### Finding the pressure at which CuPd (CsCl type) reaches a target maximum zone-centre phonon frequency without LO shift

The question is at which pressure the maximum zone-centre phonon frequency without LO shift of CuPd (CsCl type) reaches 213.3 cm⁻¹, within 2.0 cm⁻¹. We answer it with MEAM calculations in LAMMPS. Any run has to use one of 0, 4, 8, 12 and 16 GPa. Settings in between are not available.

Starting from 0 GPa, we obtain 175.9 cm⁻¹. The first run used a setting at the end of the range. Its result was too low. Only settings on one side remain. The next run uses 8 GPa. It gives 195.9 cm⁻¹. A straight line through the last two runs reaches the target at about 15.0 GPa. The nearest available setting is 16 GPa, and it gives 212.4 cm⁻¹. The result matches 213.3 cm⁻¹ within the tolerance, which ends the search after three runs.